Co2Cu4PdPt (P4mm): setting the volume per atom by biaxial strain in the (001) plane

We want to know at what biaxial strain in the (001) plane the volume per atom of Co2Cu4PdPt (P4mm) comes to 12.874 Å³, give or take 0.009 Å³. To find out, we run MACE-MPA-0 in MACE. Runs can only be done at the following settings: -0.75, 0, +0.75 and +1.5 %.

The first setting is -0.75 %, which gives 12.691 Å³.

The result so far is too low. Since stretching a crystal usually gives it more volume, the next run uses 0 %, which gives 12.759 Å³.

A straight line through the last two runs reaches the target at about +1.27 %. The nearest setting available is +1.5 %, which gives 12.875 Å³.

This is within the tolerance of the target, so the search stops here.